Among 14 crystals of space group R3m, which one reaches a c-axis lattice thermal conductivity at 300 K of 14 W/(m K) within 1 W/(m K)? PBEsol calculations in the unnamed plane-wave code test one candidate at a time. Earlier calculations give the transverse speed of sound of each candidate:

```
candidate    transverse speed of sound (km/s)
Ga4SbAs2P                                2.73
GaIn6Sb7                                 1.94
AlGa4Sb5                                 2.41
Ga2In5Sb7                                1.98
Ga2In5N7                                 2.97
In5SbAs3P                                2.12
B5SbAs3P                                 4.84
Zn3BeSeS3                                3.00
Ga2In5P7                                 2.78
Ga4In3As7                                2.47
SnPb3Te2Se2                              1.92
Ga2In5As7                                2.28
AlGa4P5                                  3.68
Ga3In2Sb5                                2.10
```

For crystals of space group R3m, earlier results link a higher transverse speed of sound to a higher c-axis lattice thermal conductivity at 300 K in most cases. The choice of the next candidate follows this trend.

For the first candidate, Ga2In5P7, the c-axis lattice thermal conductivity at 300 K comes out as 22 W/(m K).

The result is too high. A crystal with a lower transverse speed of sound follows, Ga4In3As7 at 2.47 km/s, and gives 11 W/(m K).

Since the value lies below the target, Ga4SbAs2P is chosen next for its higher transverse speed of sound of 2.73 km/s. It yields 15 W/(m K).

The result lies within the tolerance, so this crystal is the one sought. The search took three runs.